Selecting from crystals that contain oxygen by band gap

We search 14 crystals that contain oxygen for a band gap of 2.701 eV, within 0.200 eV, with one r2SCAN+rVV10 calculation in VASP per candidate. The structures had been relaxed with PBE before these calculations. Known values of mean atomic mass for the candidates are given below.

| candidate | mean atomic mass (u) |
|---|---|
| WMoO6 (P4/mmm) | 46.97 |
| Ba3Mg2HgB3O9F3 (R3) | 42.60 |
| WMoO6 (Amm2) | 46.97 |
| SiGeSn2O8 (Pm) | 38.84 |
| MgO (rock salt) | 20.15 |
| MgCd2SnO4 (Pmm2) | 53.98 |
| MgGeO3 (R-3) | 28.99 |
| TaVO5 (P2/m) | 44.56 |
| GePbS2O2 (Cmmm) | 62.66 |
| FeAsO3 (R3m) | 35.75 |
| LiTaO3 (P4/mbm) | 47.18 |
| TiO2 (P4_2/mnm) | 26.62 |
| MgTi2O5 (Cmc2_1) | 25.00 |
| Eu2SeO (R-3m) | 99.72 |

Earlier results for crystals that contain oxygen show that those with a higher mean atomic mass mostly have a smaller band gap, which guides the choice.

1. For the first candidate, GePbS2O2, the band gap is 0.000 eV.
2. This is too low, so a crystal with a lower mean atomic mass follows: MgGeO3 (28.99 u), which gives 4.280 eV.
3. A straight line through the last two results puts the target at a mean atomic mass of about 41.41 u. Of those left, Ba3Mg2HgB3O9F3 (42.60 u) comes nearest and gives 3.090 eV.
4. This is too high, so a crystal with a higher mean atomic mass follows: LiTaO3 (47.18 u), which gives 2.814 eV.

This result is within tolerance of the target, so this is the crystal sought.